## How the pressure sets the mean nearest-neighbour distance of SnAs (rock salt)

At which pressure does the mean nearest-neighbour distance of SnAs (rock salt) reach 2.8236 Å, within 0.0020 Å? We answer this with PBE+D3(BJ) calculations in Quantum ESPRESSO 7.5. Runs are only possible at the following settings: 0, 1, 2, 3 and 4 GPa.

The first run, at 4 GPa, gives 2.8145 Å. It is well established that pressure usually brings the atoms closer together. With the current value too low, the sensible next choice is 3 GPa, and it yields 2.8246 Å. With the result inside the tolerance around the target of 2.8236 Å, the search is complete. An interpolation between the runs places the exact value of 2.8236 Å at roughly 3.10 GPa.